**Which biaxial strain in the (11-20) plane sets the in-plane stress of AlGa4Sb5 (R3m) to a given value**

Calculations with PBEsol in VASP were used to find the biaxial strain in the (11-20) plane at which the in-plane stress of AlGa4Sb5 (R3m) is -1.86 GPa, within 0.20 GPa. Only -1.6, -0.8, +0.8 and +1.6 % can be run, and nothing in between.

Starting at +1.6 % gives 1.66 GPa. Current result: too high. More stretching needs more tensile stress, so the correction points one way, and -0.8 % is the next run. It gives -0.90 GPa. A straight line through the last two runs hits the target at about -1.70 %. The nearest available setting is -1.6 %, which gives -1.82 GPa. The target was -1.86 GPa, and this result is within the tolerance, which ends the search.